## Share of Hf replaced by Zr required for a target band gap in HfO2 (Pbca)

For HfO2 (Pbca), runs with PBEsol in VASP were used to locate the share of Hf replaced by Zr that gives a band gap of 3.57 eV ± 0.01 eV. The search is restricted to the computed settings, namely 0, 25, 50, 87.5 and 100 %.

The run at 100 %, the first of the series, gives 3.54 eV. A value that is too low at the outermost setting leaves only one direction open. This was the outcome of the first run, and the search continued with 50 %, which gave 3.63 eV. On a straight line through the last two results, the target lies at approximately 83 %. At 87.5 %, the closest available setting, the value is 3.57 eV. This is within the tolerance, and the search ends here.